We look for a crystal with a median optical transition energy of 9.16 eV, allowing 0.20 eV. There are 10 candidates, all crystals of three elements. The calculations use LAK in VASP, one candidate at a time. Each candidate has a known band gap from earlier calculations. See the table.

| candidate | structure | band gap (eV) |
|---|---|---|
| Mg4Se3O | Pm-3m | 2.158 |
| Mg4SeO3 | Pm-3m | 4.243 |
| SrTiO3 | cubic perovskite | 2.397 |
| ZnGeO3 | R3c | 2.534 |
| CdGeP2 | I-42d | 1.410 |
| W3MoO12 | I4mm | 0.752 |
| CuInS2 | P-4m2 | 0.487 |
| MgGeP2 | I-42d | 2.116 |
| ZnSiO3 | R3c | 4.628 |
| Mg2PN3 | Cmc2_1 | 4.681 |

Among crystals of three elements, earlier results link band gap and median optical transition energy. A larger band gap mostly means a higher median optical transition energy. We pick candidates on that basis.

We begin with ZnSiO3 and get 12.94 eV.

This is too high, so we need a smaller band gap. SrTiO3 has 2.397 eV. Its result is 6.44 eV.

This is too low, so we need a larger band gap. Mg4SeO3 has 4.243 eV. Its result is 9.29 eV.

This crystal fits. The search stops here.